We look for a crystal with an effective hole mass of 0.706 mₑ within 0.090 mₑ among 13 crystals that contain yttrium. Each candidate gets its own PBE calculation in SIESTA. The calculations start from structures already relaxed with PBEsol. We start from the band gap of the candidates, which earlier calculations provide and the following table shows.

| candidate | structure | band gap (eV) |
|---|---|---|
| YAl4Ga3N8 | Pm | 2.4 |
| YSc4InN6 | C2/m | 0.8 |
| Y2GaBN4 | P3m1 | 0.8 |
| Y2AlGaAs4 | Cm | 0.5 |
| Y3Sc3InN7 | R3m | 0.3 |
| Y2AlGaN4 | Cm | 1.4 |
| Y4Sc3InN8 | P2/m | 0.4 |
| YSc2GaN4 | Imm2 | 0.3 |
| LaYAl2O6 | I-42m | 3.7 |
| Y2In3N5 | R-3m | 1.2 |
| Y2ScAlGa4N8 | P3m1 | 1.9 |
| Y2Sc4GaInN8 | Pm | 0.6 |
| YSc2In2N5 | Immm | 1.2 |

To choose candidates, we use a trend from earlier results: among crystals that contain yttrium, a larger band gap mostly comes with a larger effective hole mass.

We start with Y2Sc4GaInN8, which gives 0.578 mₑ. The result falls short of the target. Next comes YSc4InN6, whose band gap is larger at 0.8 eV, and it yields 0.460 mₑ. The result for YSc4InN6 moves away from the target, against the rule of thumb, so the band gap is not all that counts. The search continues. We need a larger band gap and take Y2In3N5, with 1.2 eV. It returns 0.729 mₑ. With this the target 0.706 mₑ is reached, and this crystal is our answer. The search uses three runs.